**Choosing among films with (11-20) faces that contain oxygen by their electron affinities**

We search 12 films with (11-20) faces that contain oxygen for an electron affinity of 4.38 eV, allowing 0.10 eV. The candidates are calculated one after another with r2SCAN+rVV10, using the unnamed code. Earlier calculations give the band gap of each candidate, as listed in the table below.

| candidate | crystal structure | film | band gap (eV) |
|---|---|---|---|
| ZrGe2O6(11-20) | P-31m | 9.8 Å | 4.204 |
| LaY3O6(11-20) | P3m1 | 7.4 Å | 3.201 |
| InCuO2(11-20) | P6_3/mmc | 5.0 Å | 0.467 |
| InGaZnO4(11-20) | R3m | 5.0 Å | 1.537 |
| Y2ZnNiO6(11-20) | R-3 | 10.9 Å | 0.871 |
| MgZnO2(11-20) | R3m | 8.1 Å | 2.261 |
| In2O3(11-20) | R-3c | 8.3 Å | 1.133 |
| LiTaO3(11-20) | R3c | 5.2 Å | 4.428 |
| LiNbO3(11-20) | R3c | 5.1 Å | 4.044 |
| NaCoO2(11-20) | R-3m | 8.7 Å | 0.512 |
| CaSnO3(11-20) | R-3 | 5.5 Å | 2.795 |
| SrTa2O6(11-20) | P-31m | 10.6 Å | 4.678 |

For films with (11-20) faces that contain oxygen, earlier results show that band gap and electron affinity mostly move in opposite directions: a larger band gap usually means a smaller electron affinity. The choice follows from this.

First, Y2ZnNiO6(11-20) is calculated. The result is 5.76 eV. Since the value is too high, we choose CaSnO3(11-20), whose band gap is larger, at 2.795 eV. Its result is 3.51 eV. A straight line through the last two results puts the target at a band gap of about 2.051 eV. Among the remaining candidates, MgZnO2(11-20) comes nearest, with 2.261 eV, and gives 3.35 eV. For MgZnO2(11-20), the value went the wrong way, contrary to the rule of thumb. The band gap clearly does not decide everything, and we go on. Since the value is too low, we choose In2O3(11-20), whose band gap is smaller, at 1.133 eV. Its result is 5.73 eV. From a straight line through the two latest results, we expect the target near a band gap of 1.773 eV. The nearest remaining candidate is InGaZnO4(11-20), with 1.537 eV, which gives 4.42 eV. Its value matches the target of 4.38 eV within the tolerance, and the search stops after five runs.